Among 13 films that contain barium, one with an electron affinity within 0.100 eV of 3.270 eV is sought. Calculations with PBEsol in SIESTA are run for one candidate at a time.

Listed below is the band gap of the candidates, as found in earlier calculations.

```
candidate        crystal structure                     film  band gap (eV)
BaHCl(100)                  P4/nmm                   10.9 Å          3.679
BaSrZr2O6(100)               I-42m                    8.7 Å          3.527
BaZrS3(11-20)                 P3m1                    6.7 Å          1.825
Ba2CuO3(010)                  Immm                    8.2 Å          0.579
Ba2TiO4(001)                I4/mmm                   20.2 Å          1.757
BaNiO3(11-20)               P6_3mc                    5.6 Å          0.762
Ba2SrS3(100)                     –  11 Å, Ba at the surface          1.663
BaHfAg2O4(010)                C2/m                    5.1 Å          0.914
BaLaYHfO6(001)                   –    9 Å, Y at the surface          3.594
BaFe2S2O(100)                 Pmmn                    3.8 Å          0.148
BaSrI2F2(11-20)               R-3m                    6.4 Å          3.287
BaSe(001)                rock salt                   16.4 Å          2.134
BaTlSiH(11-20)                P3m1                    6.8 Å          0.327
```

Among films that contain barium, a larger band gap has mostly gone with a smaller electron affinity in earlier results, and the search uses this as a guide.

Starting with BaHfAg2O4(010), the calculation gives 2.802 eV. Too low. The search turns to BaTlSiH(11-20), whose band gap of 0.327 eV is smaller, and finds 3.335 eV. This is the crystal that was looked for, so the search ends here.